The aim is the strain along [0001] under uniaxial stress at which Al3AsP2 (P3m1) has a uniaxial stress of -1.4 GPa, to within 0.1 GPa. Calculations use PBE in GPAW. The choice is limited to -1, -0.5, +0.5 and +1 %, since calculations are possible at these settings and at no others.

A first run at +1 % yields 1.4 GPa. It is known that more stretching needs more tensile stress. Because the current value is too high, the next run used +0.5 % and obtained 0.7 GPa. A linear estimate puts the target at roughly -1.00 %, so the next run is at -1 %, the closest setting. It gives -1.4 GPa. Since the result is within the tolerance, the search ends.